Finding the biaxial strain in the (100) plane that gives V3CrO8 (C2/m) a target density

We look for the biaxial strain in the (100) plane that brings the density of V3CrO8 (C2/m) to 4.63 g/cm³, allowing a deviation of 0.01 g/cm³. Each run uses PBE in VASP 6.6.1. Runs are possible at -1.5, 0, +1.5 and +3 % and at no other setting.

We start at +1.5 %. The result is 4.58 g/cm³. It is known that stretching a crystal usually lowers its density. Since the value so far is too low, this points the search toward 0 %, and that setting gives 4.63 g/cm³. The search is therefore complete after two runs, with the result within the tolerance.